# Crystals with the half-Heusler structure: looking for a chosen density

The aim is to find, among 16 crystals with the half-Heusler structure, one whose density is 5.8 g/cm³ to within 0.3 g/cm³. Each candidate is calculated in turn with PET-OMat-S, using UPET.

We already have the mean atomic mass for all candidates, as listed below.

| candidate | mean atomic mass (u) |
|---|---|
| HfTiSi | 85 |
| PtMoSi | 106 |
| VRuSi | 60 |
| ZrNiSn | 90 |
| LiGaSi | 35 |
| TiNiSb | 76 |
| ScNiSb | 75 |
| HfPdSn | 135 |
| InAuBi | 174 |
| NbFeP | 60 |
| MnAuSn | 124 |
| TiBrCl | 54 |
| LiZnP | 34 |
| CoSiGe | 53 |
| LaNiSb | 106 |
| MgCuSn | 69 |

For crystals with the half-Heusler structure, earlier calculations suggest that the mean atomic mass and the density tend to rise together: a higher mean atomic mass mostly means a higher density. That guides which candidate to try.

Our first calculation is for LiGaSi and gives 3.4 g/cm³.

Too low a value calls for a higher mean atomic mass. The candidate ScNiSb, with 75 u, is calculated next and gives 6.6 g/cm³.

A straight line through the last two results puts the target at a mean atomic mass of about 65 u. Of the candidates left, MgCuSn comes nearest (69 u), and it gives 5.7 g/cm³.

That fits the target of 5.8 g/cm³, so this crystal is the answer.